# The strain along [0001] under uniaxial stress that brings Hf5CN4 (R-3m) to a chosen transverse strain

The transverse strain of Hf5CN4 (R-3m) should come to 0.3 %, within 0.1 %. The question is which strain along [0001] under uniaxial stress achieves this, and SevenNet-l3i5 calculations in SevenNet settle it. The calculations could be run only at -2, -1, +1 and +2 %.

At +1 %, the first calculation yields -0.3 %.

The value stands too low at this point. Because a crystal that is stretched in one direction usually shrinks across it, the right move is clear. The search goes to -1 %. There it finds 0.3 %. It lies within the tolerance of the target. No further run is needed.